## Finding a target volume per atom among crystals of space group I4/mmm

One candidate at a time, the volume per atom of 13 crystals of space group I4/mmm is calculated with LDA in GPAW until one comes to 20.0 Å³, within 0.5 Å³.

Known values of mean atomic mass for the candidates:

```
candidate  mean atomic mass (u)
YCu2Ge2                      72
NbAl3                        43
Tl4Bi3Sb                    196
AlCu3                        54
CaFe2As2                     60
Zr2HfC3                      66
KCu2Se2                      65
TiH2                         17
HgSe                        140
BaAl4                        49
Li2PdH4                      18
ZrPd2Si2                     72
SrZn2Ag2                     87
```

The choice follows a trend seen in earlier results for crystals of space group I4/mmm: where the mean atomic mass is higher, the volume per atom is mostly larger.

1. Starting with Li2PdH4 gives a volume per atom of 8.7 Å³.
2. The value is below the target, so SrZn2Ag2 comes next. Its mean atomic mass, 87 u, is higher, and its result is 20.0 Å³.

SrZn2Ag2 gives 20.0 Å³, which meets the target of 20.0 Å³. The search took two runs.